For Re (P6_3/mmc), which strain along [0001] under uniaxial stress gives a density of 21.09 g/cm³, within 0.02 g/cm³? We answer this with calculations in SIESTA, using PBEsol. The choice of settings is limited to 0, +1, +2 and +3 %, and no further values can be calculated.

A first calculation at 0 % yields 21.21 g/cm³. The value so far is too high. Since stretching a crystal usually lowers its density, the next setting to try is +2 %, which gives 20.99 g/cm³.

A linear estimate from the last two runs puts the target at roughly +1.1 %. We therefore run at +1 %, the closest available setting, and obtain 21.10 g/cm³. This is within the tolerance of the target, and the search is complete.